Target: a density of 10.327 g/cm³, within 0.007 g/cm³, for CrPtO2 (C2/m). Setting varied: strain along [001] under uniaxial stress. Method: PBE in VASP. The accessible settings are limited to -3, -1.5, 0, +1.5 and +3 %.

The first run, at 0 %, gives 10.266 g/cm³. The current value is too low, and stretching a crystal usually lowers its density. This points to -3 % as the next setting. It gives 10.323 g/cm³. This is within the tolerance, so the search ends.